We ask at which biaxial strain in the (0001) plane the strain normal to the plane of MoN (P6_3/mmc) reaches 0.5 %, within 0.1 %, and answer with PBEsol calculations in the unnamed plane-wave code. Runs are available at -1.6, -0.8, +0.8 and +1.6 % and at no other setting.

We start at +1.6 % and obtain -0.9 %. It is known that a crystal that is stretched in a plane usually gets thinner across it. As the present result is too low, the search continues with +0.8 % and finds -0.4 %. A straight line through the last two runs reaches the target at about -0.64 %. The nearest available setting, -0.8 %, gives 0.5 %. With this the search reaches 0.5 % within the tolerance and stops.

All runs described so far appear below, listed in the order of execution.

```
strain (%)  normal strain (%)
1.6                      -0.9
0.8                      -0.4
-0.8                      0.5
```